### Picking out a crystal of wanted density of states near the Fermi level from crystals of space group P4/mmm

Target: a density of states near the Fermi level of 0.817 states/eV per atom, within 0.030 states/eV per atom, from a pool of 10 crystals of space group P4/mmm. Each run covers one candidate, using PBE in SIESTA. Prior to these calculations, each structure was relaxed using PBEsol. Known values of mean atomic mass for all candidates:

| candidate | mean atomic mass (u) |
|---|---|
| Fe5Ni4Pt | 70.91 |
| Fe2Ni5Pt | 75.03 |
| TiCdSeO2 | 54.25 |
| ZrCdSeO2 | 62.92 |
| TiRuBi2O6 | 66.29 |
| InPd5As | 103.12 |
| TiIr2W | 154.04 |
| HfCdSeO2 | 80.37 |
| AlFe2Ir | 82.72 |
| Ba2BiSbO6 | 70.14 |

Earlier results for crystals of space group P4/mmm show that those with a higher mean atomic mass mostly have a higher density of states near the Fermi level. This guides the choice of candidates.

1. Starting from HfCdSeO2, the calculated density of states near the Fermi level is 0.219 states/eV per atom.
2. Below target, so we choose a higher mean atomic mass. TiIr2W (154.04 u) gives 0.820 states/eV per atom.

This crystal is the one sought, so the search ends after two runs.